**Tuning the entropy at 298 K of ZnSe (zinc blende) through the share of Se replaced by Te**

Using VASP 6.6.1 with PBEsol, we search for the share of Se replaced by Te at which the entropy at 298 K of ZnSe (zinc blende) equals 38.66 J/(K·mol of atoms) to within 0.20 J/(K·mol of atoms). The settings open to us are limited to 0, 25, 50, 75 and 100 %, so only these can be considered.

The first run, at 75 %, gives 39.88 J/(K·mol of atoms). The result exceeds the target, and we do not yet know which way to go. So we try 100 %, where the value is 40.88 J/(K·mol of atoms). If we draw a straight line through the last two results, it meets the target near 44 %. We therefore run at 50 %, the closest available setting, and obtain 38.75 J/(K·mol of atoms). This is within the tolerance, so the search ends here.